At which biaxial strain in the (110) plane does the mean nearest-neighbour distance of BaSnO3 (cubic perovskite) reach 2.2229 Å, within 0.0020 Å? Calculations with PBE in GPAW 26.7.0 answer this. Calculations can be run only at the settings -2.4, -1.2, 0, +1.2 and +2.4 %, so the answer has to be taken from among these values.

The result of the first run, at 0 %, is 2.2601 Å. It is known that stretching a crystal usually moves its atoms apart. As the value obtained so far is too high, the search moves to −2.4 %, and the result there is 2.2222 Å. This meets the target of 2.2229 Å within the tolerance, and no further runs are needed. Interpolated between the runs, the setting that gives exactly 2.2229 Å is close to −2.36 %.